## Selecting among crystals of space group I4/mmm that contain nitrogen by density

The task is to find a crystal with a density of 6.0 g/cm³, within 0.2 g/cm³, among 13 crystals of space group I4/mmm that contain nitrogen. Each candidate is calculated separately with PBE in VASP.

We know the mean atomic mass of all candidates beforehand. It is given in the table.

| candidate | mean atomic mass (u) |
|---|---|
| Zr2Nb2N3 | 58.6 |
| Hf2Ti2VN5 | 57.4 |
| Zr3NbN4 | 52.8 |
| Al2GaN3 | 27.6 |
| ZrTi2N3 | 38.2 |
| SrN2 | 38.5 |
| Ti2N2O | 27.9 |
| Li2CN2 | 10.8 |
| Nb2RuN3 | 54.8 |
| ZrV2N3 | 39.2 |
| Nb2CrN3 | 46.6 |
| Zr5CN4 | 52.4 |
| CaN2 | 22.7 |

Earlier work on crystals of space group I4/mmm that contain nitrogen shows a common tendency. Those with the higher mean atomic mass mostly also have the higher density. The next candidate is chosen with this in mind.

The search starts with CaN2. The result is 2.9 g/cm³. The value lies below the target. A higher mean atomic mass is called for, and ZrV2N3, at 39.2 u, gives 6.4 g/cm³. A straight line through the last two results puts the target at a mean atomic mass of about 37.3 u. Among the remaining candidates, ZrTi2N3 comes nearest with 38.2 u, and it gives 6.0 g/cm³. With this result the target is met within the tolerance. This crystal is the answer, and the search took three runs.